Selection of a crystal with a target transverse speed of sound from crystals that contain nickel

The question addressed here is which of 16 crystals that contain nickel has a transverse speed of sound of 3.03 km/s, within 0.07 km/s. The transverse speed of sound is calculated with PET-OMat-S in UPET, one candidate at a time.

The following table gives the mean atomic mass of every candidate, which is known in advance.

| candidate | mean atomic mass (u) |
|---|---|
| Al3Ni2Ag (P4/mmm) | 51.03 |
| MnFe2Ni6Pd3 (Pmm2) | 69.84 |
| Ni3Ag4Rh (R3m) | 88.81 |
| Ni3Si (Cu3Au type) | 51.04 |
| MgNiTe4 (P2_1/c) | 98.90 |
| Ni2BiBr (P-4m2) | 101.57 |
| K2NiAs2 (Cmcm) | 57.35 |
| Ni2Pd2SiGe (P4mm) | 71.82 |
| Co6NiIr (P-6m2) | 75.56 |
| FeNiPt (P3m1) | 103.21 |
| TiNiGe (half-Heusler) | 59.73 |
| Zr2InCdNi (Cmmm) | 93.67 |
| Al2NiRh (P4/mmm) | 53.89 |
| FeCo3Ni2 (P3m1) | 58.34 |
| InNiPdSb (Pmn2_1) | 100.42 |
| Ni2SiGe (Pmm2) | 54.53 |

Earlier results for crystals that contain nickel show that those with a higher mean atomic mass mostly have a lower transverse speed of sound. This guides the choice of candidates. The first candidate is Al2NiRh, whose transverse speed of sound comes out as 3.25 km/s. With the value too high, FeCo3Ni2 is chosen next for its higher mean atomic mass of 58.34 u. Its result is 3.05 km/s. This crystal is the one looked for, and no further candidates need to be examined.